## GeBi3SbTe7 (P3m1): finding the biaxial strain in the (0001) plane that gives a chosen mean nearest-neighbour distance

Which biaxial strain in the (0001) plane brings the mean nearest-neighbour distance of GeBi3SbTe7 (P3m1) to 3.0361 Å, within 0.0020 Å? Calculations with r2SCAN+rVV10, carried out in VASP, settle this. Runs are possible at -1.2, 0, +1.2 and +2.4 % and at no other setting.

We begin at +1.2 %. The result is 3.0620 Å.

At this stage the value is too high. Because stretching a crystal usually moves its atoms apart, the search moves to -1.2 %. The result is 3.0366 Å.

This lies within the tolerance. The search ends here.